This search aimed to find, among 9 crystals of space group P-6m2 that contain tin, one whose degree of spin polarisation near the Fermi level came within 2 % of 46 %. Each candidate was calculated in turn with PBEsol using the unnamed plane-wave code.

Each candidate's mean atomic mass was available in advance and is shown in the table below.

```
candidate	mean atomic mass (u)
Mn6GaSn	65
Mn3Fe3Sn2	71
V3Fe3Sn2	70
In2CuSnO6	51
Cr3Fe3Sn2	70
Fe3Mo3Sn2	87
GaFe6Sn	65
Ti3Fe3Sn2	69
GaRu6Sn	99
```

Earlier results for crystals of space group P-6m2 that contain tin showed that those with a higher mean atomic mass mostly had a lower degree of spin polarisation near the Fermi level, and this guided the choice of candidates.

The first candidate was Cr3Fe3Sn2, whose degree of spin polarisation near the Fermi level came out as 15 %. As the result lay below the target, In2CuSnO6 was taken next for its lower mean atomic mass of 51 u, and it gave 59 %. Since the result was too high, the next candidate was chosen with a higher mean atomic mass. This was Mn6GaSn (65 u), which gave 47 %. The search therefore ended with this crystal, which came within the tolerance of the target.